Among 9 crystals of space group P-43m, we look for one whose Debye temperature comes to 328.9 K, with a tolerance of 10.0 K. We compute the Debye temperature candidate by candidate, using PBE in GPAW 26.7.0.

Earlier calculations supply the mean nearest-neighbour distance for all candidates, and I list them here.

| candidate | mean nearest-neighbour distance (Å) |
|---|---|
| NaLi4Ag3S4 | 2.6112 |
| Si5Ge3 | 2.3998 |
| Ge3As4 | 2.5087 |
| Al4PN3 | 2.0079 |
| Hg4Te3S | 2.7365 |
| Mg4TeSe3 | 2.6329 |
| Sn5C3 | 2.3470 |
| Zn4SO3 | 2.0647 |
| Hg4Te3Se | 2.7983 |

Earlier results show a trend for crystals of space group P-43m. When their mean nearest-neighbour distance is larger, their Debye temperature is mostly lower, so I let this guide the choice. The search opens with Hg4Te3Se, which gives 134.0 K. The value falls short of the target. We therefore try Ge3As4, which has a smaller mean nearest-neighbour distance of 2.5087 Å, and obtain 270.0 K. A straight line through the last two results places the target at a mean nearest-neighbour distance of about 2.3833 Å. Of the remaining candidates, Si5Ge3 comes closest (2.3998 Å), and it gives 480.8 K. For the target of 328.9 K, the rule and the results so far narrow the mean nearest-neighbour distance to the range between 2.3998 Å and 2.5087 Å. None of the remaining candidates lies in that range, so the search finds no crystal. Ge3As4's value of 270.0 K is the closest I obtain.